The task is to find the biaxial strain in the (0001) plane at which Cu (hcp) has a Fermi velocity of 13.4 ×10⁵ m/s. A deviation of 0.1 ×10⁵ m/s is allowed. Each run is a calculation with HSE06, done in VASP 6.6.1. Only the following settings can be computed: 0, +1.5, +3 and +4.5 %.

First, a run at +3 %. This gives 13.9 ×10⁵ m/s.

The value is above the target. We do not yet know the direction. A second run at +4.5 % gives 14.1 ×10⁵ m/s.

By a linear estimate, the target is reached at about -0.8 %. We take 0 %, the nearest setting. The run gives 13.4 ×10⁵ m/s.

This value is close enough to the target of 13.4 ×10⁵ m/s. The search stops here.